### Finding a crystal with the wanted Fermi velocity among crystals that contain bismuth

To find which of 15 crystals that contain bismuth had a Fermi velocity of 7.221 ×10⁵ m/s (tolerance 0.400 ×10⁵ m/s), I calculated the Fermi velocity candidate by candidate using GPAW with PBEsol. All structures had been relaxed with PBE first, and the calculations here were done on those. For every candidate the mean atomic mass was already available, as listed below.

```
candidate  structure  mean atomic mass (u)
AlGaBiN         Pmm2                  79.9
Ga2BiP           R3m                  94.8
PdBi2         I4/mmm                 174.8
PbBi          P4/mmm                 208.1
SnBi       CsCl type                 163.8
AuBi2       fluorite                 205.0
YBi        rock salt                 148.9
NbMnBi2        P-3m1                 141.5
MnBi       NiAs type                 132.0
InNi2Bi         Immm                 110.3
NbBiTe2        P-3m1                 139.3
BiTe       rock salt                 168.3
InBi          P4/nmm                 161.9
SnBi            R-3m                 163.8
PdPtBiSb        P3m1                 158.1
```

I relied on a trend seen in earlier results for crystals that contain bismuth: a higher mean atomic mass mostly came with a higher Fermi velocity. First I calculated SnBi (CsCl type). Its Fermi velocity was 12.619 ×10⁵ m/s. Too high, so I moved to a lower mean atomic mass and tried InNi2Bi, whose mean atomic mass is 110.3 u. The result was 5.227 ×10⁵ m/s. Joining the last two results with a straight line gave about 124.7 u for the mean atomic mass needed. I picked MnBi (132.0 u), the nearest one left, and got 5.280 ×10⁵ m/s. The result was below the target, so the next candidate needed a higher mean atomic mass. I chose YBi (148.9 u), which gave 7.022 ×10⁵ m/s. With this crystal inside the tolerance, the search was complete after four runs.